## Locating a given volume per atom among crystals of space group P-6m2 that contain sulfur

Out of 15 crystals of space group P-6m2 that contain sulfur, the search looks for one with a volume per atom of 34.0 Å³ ± 0.9 Å³. Each candidate is calculated in turn with PBE in Quantum ESPRESSO.

The following table gives the known mean atomic mass for all candidates.

| candidate | mean atomic mass (u) |
|---|---|
| YNbSN2 | 48.38 |
| Ca4MnS5 | 37.55 |
| CoCuS2 | 46.65 |
| BaSrHf2S6 | 77.43 |
| La2Se2S | 93.56 |
| Y2MgGeS6 | 46.71 |
| LaCuSO | 62.63 |
| Ti2SeS | 51.69 |
| Co2SO | 41.48 |
| TaInS2 | 89.97 |
| Nb2SeS | 74.21 |
| Ti3SeS2 | 47.78 |
| Y2Te2S | 93.01 |
| Li6CS | 10.71 |
| Sc2GaInS6 | 46.68 |

The search draws on a tendency seen in earlier results for crystals of space group P-6m2 that contain sulfur, where those with a higher mean atomic mass mostly also have a larger volume per atom.

Y2MgGeS6 is taken first. Its volume per atom comes out as 23.7 Å³.

Too low, so the search moves to a higher mean atomic mass. BaSrHf2S6, with 77.43 u, gives 25.1 Å³.

This result is too low. A crystal with a higher mean atomic mass is therefore next. This is La2Se2S, with a mean atomic mass of 93.56 u. It gives 35.2 Å³.

On a straight line through the last two points, the target corresponds to a mean atomic mass of approximately 91.64 u. The nearest remaining crystal, Y2Te2S (93.01 u), gives 34.2 Å³.

As the result falls within the tolerance, this crystal is the one the search was for.